We want to find the pressure at which SiGe (zinc blende) has a transverse speed of sound of 3.435 km/s, to within 0.005 km/s, using PET-OMAD-S in UPET. The calculations can only be carried out at 0, 1.5, 3, 4.5 and 6 GPa, so the answer has to come from among these settings.

At 4.5 GPa, the first calculation yields 3.357 km/s. Since the value is too low and one point alone gives no direction, we try 3 GPa next, which yields 3.377 km/s. The linear estimate from the last two runs is about -1.4 GPa. The closest setting we can use is 0 GPa, which yields 3.432 km/s. This meets the tolerance, and the search is finished.